Using VASP at the PBE level, we search for the biaxial strain in the (001) plane at which HfO2 (P4_2/nmc) attains a maximum zone-centre phonon frequency without LO shift of 681.3 cm⁻¹, to within 3.0 cm⁻¹. No settings other than -1, 0, +1 and +2 % were included in the calculations.

An initial run at 0 % yields 658.6 cm⁻¹. The value is too low. Since one run alone does not show which way to proceed, a further run is made at -1 %, which yields 680.2 cm⁻¹. Agreement with 681.3 cm⁻¹ is thus achieved within the tolerance, concluding the search after two runs.